### Which of the crystals that contain mercury reaches the wanted band gap?

Our aim is a crystal with a band gap of 0.51 eV, within 0.07 eV, among 9 crystals that contain mercury. We calculate candidates one after the other with LAK in VASP 6.6.1. The crystal structures come from an earlier relaxation with r2SCAN. Each candidate comes with a known mean atomic mass, listed below.

| candidate | structure | mean atomic mass (u) |
|---|---|---|
| In2HgTe4 | I-4 | 134.4 |
| ZnHgSe2 | P3m1 | 106.0 |
| CdHgTeSe | P3m1 | 129.9 |
| MgHg2Te3 | I-4m2 | 134.7 |
| Cu2HgSnS4 | I-42m | 71.8 |
| AgHgAsS3 | Cc | 79.9 |
| Mg4HgTe5 | I-4 | 93.6 |
| HgPb2Te2Se | I4/mmm | 158.2 |
| Hg5Te4S | R3m | 154.5 |

For crystals that contain mercury, earlier results show that the band gap mostly falls as the mean atomic mass rises, with a higher mean atomic mass giving a smaller band gap. This steers the search. The first candidate is HgPb2Te2Se, and its band gap comes out at 0.00 eV. To bring the value up, we take MgHg2Te3, a crystal with a lower mean atomic mass of 134.7 u. The result is 0.52 eV. This crystal meets the criterion, and the search closes.